At what share of Li replaced by Na does the formation energy of LiAlO2 (P4_12_12) reach −2.71 eV/atom, to within 0.01 eV/atom? We answer this with calculations using PBEsol in ABINIT 10.8.3. The calculations can be carried out only at the following settings: 0, 25, 50, 75 and 100 %.

The opening run is made at 75 %, and it returns −2.62 eV/atom. We are above the target, but with only one point we cannot say which way to move. A run at 25 % gives −2.70 eV/atom. That result is close enough to the target of −2.71 eV/atom, and the search ends after two runs.